Sc2GeTe3Se (Imm2): the biaxial strain in the (100) plane required for a prescribed minimum direct gap

Calculations at the PBE level in the unnamed code were used to locate the biaxial strain in the (100) plane at which Sc2GeTe3Se (Imm2) attains a minimum direct gap of 0.497 eV, to within 0.010 eV. Runs can be carried out only at 0, +1.5, +3 and +4.5 %, with no intermediate settings.

Starting at +3 %, we obtain 0.594 eV. With the value above the target and only one point available, we added a run at 0 %, which yields 0.405 eV. The linear estimate based on the last two runs is about +1.5 %, and the closest setting that can be used, +1.5 %, gives 0.491 eV. With this result inside the tolerance, the search stops, having taken three runs in total.